For SiGe2 (Imm2) we seek the pressure that brings its band gap to 0.397 eV, allowing a tolerance of 0.007 eV. The calculations are run with PBEsol in VASP. We are restricted to the settings 0, 2, 4 and 8 GPa, since runs are possible at these and at no others.

The opening run is made at 0 GPa, and it returns 0.432 eV. The opening run, at an extreme setting, gave too high a value. That leaves settings on a single side. Next is 4 GPa, with a result of 0.361 eV. From a linear estimate, about 2.0 GPa should hit the target. The closest available setting is 2 GPa, and its result is 0.396 eV. That result is close enough to the target of 0.397 eV, and the search ends after three runs.